At what share of Co replaced by Mn does CoB (Pnma) reach a maximum atomic spin moment of 1.79 μB, to within 0.01 μB? Calculations with PBEsol in VASP 6.6.1 can settle this. You can't pick an arbitrary value here. Runs are possible only at 25, 50, 75 and 100 %.

The first run, at 50 %, gives 1.62 μB. This falls short of the target. To find out which way to move, the next run is at 25 %, and it comes out at 1.31 μB. Fitting a straight line to the last two runs suggests 64 %. The closest setting on offer is 75 %, and the result is 1.79 μB. That meets the target within the tolerance, and the search ends here.